We look for a crystal among 9 crystals that contain oxygen whose minimum direct gap is 8.6 eV, to within 0.2 eV. Each candidate is calculated in turn, using DSH in VASP 6.6.1. The geometries used here come from an earlier relaxation with r2SCAN. Each candidate's mean atomic mass is already known. The table below shows these values.

| candidate | mean atomic mass (u) |
|---|---|
| SiGeSn2O8 (I-4m2) | 39 |
| SnO2 (P1) | 50 |
| Ti2SiGeO8 (I-4m2) | 27 |
| Ba2TaBiO6 (R-3) | 76 |
| BaO (rock salt) | 77 |
| La2O3 (P-3m1) | 65 |
| AgGeBO4 (I-4) | 36 |
| Ba2YSbO6 (Fm-3m) | 58 |
| LiAlO2 (R-3m) | 16 |

For crystals that contain oxygen, earlier results link the mean atomic mass and the minimum direct gap. Where the mean atomic mass is higher, the minimum direct gap is mostly smaller. This guides the selection.

The search begins with BaO, which gives a minimum direct gap of 4.7 eV.

Too low, so we move to a lower mean atomic mass. The candidate is SiGeSn2O8, at 39 u. The calculation yields 4.7 eV.

The target is higher than this result. A candidate with a lower mean atomic mass is therefore chosen. LiAlO2, at 16 u, gives 10.6 eV.

The target is estimated at a mean atomic mass of about 24 u by a straight line through the last two points, and Ti2SiGeO8, with 27 u, is the closest remaining choice. It gives 5.3 eV.

The search does not find the wanted crystal. Its mean atomic mass is expected between 16 u and 27 u, according to the results and the guiding rule. No untried candidate has a mean atomic mass in that interval. The best result so far belongs to LiAlO2, with 10.6 eV. This conclusion rests on four runs in total.